# Adjusting share of Sc replaced by Pb to set the maximum zone-centre vibration frequency of ScS (rock salt)

The aim is to find the share of Sc replaced by Pb at which the maximum zone-centre vibration frequency of ScS (rock salt) equals 193.5 cm⁻¹ to within 10.0 cm⁻¹. Calculations were performed with PBEsol in Quantum ESPRESSO 7.5. Within this data set, the setting takes the values 0, 25, 75 and 100 % only.

A first run was made at 0 %. It gives 338.0 cm⁻¹. A value that is too high at the very end of the range leaves only the settings on one side to be tried, and the search accordingly moved to 25 %, where the result was 284.5 cm⁻¹.

From a straight line through the previous two runs, the target is expected at about 68 %. The next run was therefore made at 75 % and gives 187.4 cm⁻¹. This is within the tolerance, and the search ends after three runs.